**A target effective electron mass among crystals of space group P1**

Which of 11 crystals of space group P1 comes to an effective electron mass of 0.21 mₑ, within 0.03 mₑ, is found by calculating the candidates one after another with GLLB-SC in GPAW. Before these calculations, each structure was relaxed with another method, PBE.

Previous calculations have established the band gap of every candidate. These values are collected in the following table.

```
candidate	band gap (eV)
MgZn3Si4N8	5.1
SiGe4SnN8	2.6
HfZn4Si2GeN8	3.9
CsSrBr3	8.1
MgZnGeSnN4	2.4
MgZnSiGeN4	4.5
SiGeTeS3	2.6
Li3TaTe4O12	4.9
MgZn3Si2Ge2N8	4.4
Mg3ZnSi2Ge2N8	4.8
HfSiGe2N4O2	4.9
```

For crystals of space group P1, earlier results suggest a useful rule: where the band gap is larger, the effective electron mass is mostly larger too. This helps decide which candidate to try.

For CsSrBr3, tried first, the effective electron mass is 0.41 mₑ. The result is above the target. Turning to a crystal with a smaller band gap, we pick MgZn3Si4N8 (5.1 eV) and get 0.34 mₑ. This is too high, so the next candidate should have a smaller band gap: MgZnSiGeN4, with 4.5 eV. It gives 0.28 mₑ. A straight line through the last two results puts the target at a band gap of about 3.8 eV. Of the candidates left, HfZn4Si2GeN8 comes nearest (3.9 eV), and it gives 0.31 mₑ. With HfZn4Si2GeN8, the value went the wrong way despite the rule of thumb. Clearly the band gap is not the only factor, and the search continues. To bring the value down toward the target, we take SiGe4SnN8, with a smaller band gap of 2.6 eV. Its result is 0.22 mₑ. This result is within the tolerance, and so this crystal is the answer to the search.